**Finding the share of Cd replaced by Zn that gives CdO (zinc blende) a set volume per atom**

The task: find the share of Cd replaced by Zn that gives CdO (zinc blende) a volume per atom of 13.328 Å³, within 0.200 Å³. We calculate with PBE in VASP 6.6.1. The runs exist for 0, 25, 50, 75 and 100 %, and for no other settings.

At 25 % the calculation gives 15.779 Å³. Too high. To find the direction we need a second point. At 0 % the result is 17.116 Å³. A straight line through the last two runs reaches the target at about 71 %. The nearest available setting is 75 %. It gives 13.449 Å³. This is close enough. We end the search here.